Using rigid-ion Morse in LAMMPS, we calculate the density of Ti2AlCuO6 (R3) at several values of the biaxial strain in the (0001) plane until it reaches 5.049 g/cm³, within 0.008 g/cm³. Calculations are available only at -2.25, -1.5, -0.75 and 0 %, so the answer has to be chosen from among these settings.

Starting at 0 %, the result is 4.934 g/cm³.

We know that stretching a crystal usually lowers its density. With the value so far too low, this tells us to continue with −1.5 %, and that run yields 5.045 g/cm³.

With 5.045 g/cm³ at −1.5 %, the target of 5.049 g/cm³ is met, and the search ends after two runs.